Among 9 crystals of space group P-6m2 that contain palladium, one with a maximum atomic spin moment within 0.080 μB of 0.760 μB is sought. Calculations are performed with PBEsol in VASP 6.6.1 for a single candidate at a time. Values of the density of states near the Fermi level from earlier calculations are listed below for all candidates.

```
candidate,DOS within 0.2 eV of the Fermi level (states/eV per atom)
Mn3Pd,1.4
VPd4Ge,1.0
Co3Pd,1.0
DyFePd4,1.7
Ni2Pd,2.0
Mn2CoPdGe2,0.7
CoNi2Pd,1.3
Ni3Pd,2.0
Co2Pd,1.0
```

Among crystals of space group P-6m2 that contain palladium, a higher density of states near the Fermi level has in earlier results mostly gone with a smaller maximum atomic spin moment, and the selection is guided accordingly.

Mn3Pd is calculated first. Its maximum atomic spin moment is 0.923 μB. Since the result is too high, the search moves to a higher density of states near the Fermi level. The candidate DyFePd4, whose density of states near the Fermi level is 1.7 states/eV per atom, gives 4.578 μB. Contrary to expectation, the result for DyFePd4 moves away from the target. Since the density of states near the Fermi level does not account for everything, the search is continued. As the result exceeds the target, the next candidate should have a higher density of states near the Fermi level. Ni2Pd, at 2.0 states/eV per atom, is chosen and yields 0.768 μB. The search among the crystals is therefore complete, with this crystal meeting the target of 0.760 μB.